Finding the right share of Ca replaced by Sr for the mean nearest-neighbour distance of Ca3AsBr3 (Pm-3m)

We looked for the share of Ca replaced by Sr that brings the mean nearest-neighbour distance of Ca3AsBr3 (Pm-3m) to 3.0194 Å, with a tolerance of 0.0080 Å, using LAK in VASP 6.6.1. The runs were limited to 0, 33.3, 66.7 and 100 %, so no other settings were available to us.

We started at 100 % and got 3.1440 Å. The value from the first run, at the extreme setting, was too high. With only one direction left to go, we moved on to 66.7 %. This run gave 3.0686 Å. Drawing a straight line through the last two results puts the target near 45 %, so we ran the closest available setting, 33.3 %, and got 3.0231 Å. This meets the target of 3.0194 Å within the tolerance, which ends the search.